How the pressure controls the density of MnBi (NiAs type)

The task is to find the pressure at which MnBi (NiAs type) has a density of 10.755 g/cm³, to within 0.040 g/cm³, using calculations with PBEsol in GPAW. The calculations in this exercise can only be run at the following settings: 0, 1.5, 3, 4.5 and 6 GPa.

A first run at 1.5 GPa gives a value of 10.336 g/cm³. Our current result is too low, and we know that pressure raises the density. This tells us which side of the range to search, and the next run, with 3 GPa, gives 10.553 g/cm³. A linear estimate from the last two runs puts the target at roughly 4.4 GPa. The nearest setting available is 4.5 GPa, which gives 10.737 g/cm³. That is close enough to the target of 10.755 g/cm³, and the search stops after three runs.

The runs discussed so far are summarised below, in the sequence in which they were performed.

```
pressure (GPa)  density (g/cm³)
1.5                      10.336
3                        10.553
4.5                      10.737
```